The task was to find a crystal with a work function of 5.09 eV, within 0.04 eV, among 11 films that contain selenium. Calculations used PBEsol in the unnamed code, one crystal after another.

The mean nearest-neighbour distance of every candidate was already known from earlier calculations. Here they are.

<table>
<tr><th>candidate</th><th>crystal structure</th><th>film</th><th>mean nearest-neighbour distance (Å)</th></tr>
<tr><td>Cd2SeS(110)</td><td>P4/mmm</td><td>8.3 Å</td><td>2.6905</td></tr>
<tr><td>CoSe(11-20)</td><td>NiAs type</td><td>7.1 Å</td><td>2.3025</td></tr>
<tr><td>Ti2Nb2SeO7(100)</td><td>–</td><td>13 Å, Se at the surface</td><td>1.9927</td></tr>
<tr><td>Pb5Se2O8(010)</td><td>–</td><td>15 Å, Se at the surface</td><td>2.1993</td></tr>
<tr><td>InAgSe2(100)</td><td>P4/nmm</td><td>3.9 Å</td><td>2.5408</td></tr>
<tr><td>La2Co2Se2O3(100)</td><td>I4/mmm</td><td>4.0 Å</td><td>2.2337</td></tr>
<tr><td>FeAsSe(010)</td><td>P2_1/c</td><td>11.6 Å</td><td>2.2761</td></tr>
<tr><td>CsSeO4(001)</td><td>I4_1/amd</td><td>7.3 Å</td><td>1.8869</td></tr>
<tr><td>PdSe2(001)</td><td>Pa-3</td><td>9.5 Å</td><td>2.4505</td></tr>
<tr><td>YSe(001)</td><td>rock salt</td><td>17.1 Å</td><td>2.7845</td></tr>
<tr><td>Co3Te4Se2(010)</td><td>–</td><td>9 Å, Se at the surface</td><td>2.4311</td></tr>
</table>

The choice followed earlier results for films that contain selenium. In these, the work function was mostly smaller where the mean nearest-neighbour distance was larger.

A first calculation on CoSe(11-20) gave a work function of 4.53 eV. Too low. The next candidate needed a smaller mean nearest-neighbour distance. La2Co2Se2O3(100) had 2.2337 Å and gave 4.39 eV. The result for La2Co2Se2O3(100) moved away from the target. This went against the rule of thumb. So mean nearest-neighbour distance was not all that counted. The search went on. Since the result is too low, the next candidate has a smaller mean nearest-neighbour distance. Ti2Nb2SeO7(100) (1.9927 Å) gives 5.07 eV. This was the one. It met the target of 5.09 eV, and the search ended after three runs.